Candidates among crystals of space group P3m1 for a specified minimum direct gap

Which of 11 crystals of space group P3m1 has a minimum direct gap of 0.87 eV, within 0.04 eV? I calculate the minimum direct gap one candidate at a time with PBE+D3(BJ) in GPAW 26.7.0.

I start from the formation energies of the candidates, which earlier calculations provide:

```
candidate	formation energy (eV/atom)
Hf5SeS9	-1.66
ScInO3	-2.40
Ga8Te2Se5S	-0.50
GeSn3SeS7	-0.46
Hf3SnSe5S3	-1.23
In3AsP2	-0.20
ZrHfSe3S	-1.43
Al3AsP2	-0.52
Ga3AsP2	-0.35
LaAlTe3	-0.83
ZrHfSnSe6	-1.02
```

I rely on a trend from earlier results for crystals of space group P3m1: those whose formation energy is higher mostly have a minimum direct gap that is smaller.

The search begins with GeSn3SeS7, with a minimum direct gap of 0.74 eV. Too low. I pick Ga8Te2Se5S, with a lower formation energy of -0.50 eV/atom, and get 0.39 eV. The result of Ga8Te2Se5S moved away from the target, against the rule of thumb, so the formation energy is not all that counts. Since the value falls short, I move to a lower formation energy and choose Hf3SnSe5S3 (-1.23 eV/atom). The result is 0.97 eV. Drawing a straight line through the last two points, I expect the target at a formation energy of roughly -1.10 eV/atom. I pick ZrHfSnSe6 (-1.02 eV/atom) and get 0.89 eV. That puts it within the tolerance of the target, so this is the crystal sought, found after four runs.